The question for MgSe (rock salt) is at which strain along [001] under uniaxial stress its minimum direct gap reaches 2.42 eV, within 0.01 eV. We are answering it with LDA calculations in the unnamed plane-wave code. We can carry out the calculations at 0, +1.2, +2.4 and +3.6 %, and at no other settings.

At 0 %, the starting point, the result is 2.60 eV.

A value that is too high from the very end of the range narrows things down to one side. Our next run therefore used +2.4 %, and it returned 2.42 eV. We are now within the tolerance of the target, so no further runs are needed. In total the search took two runs.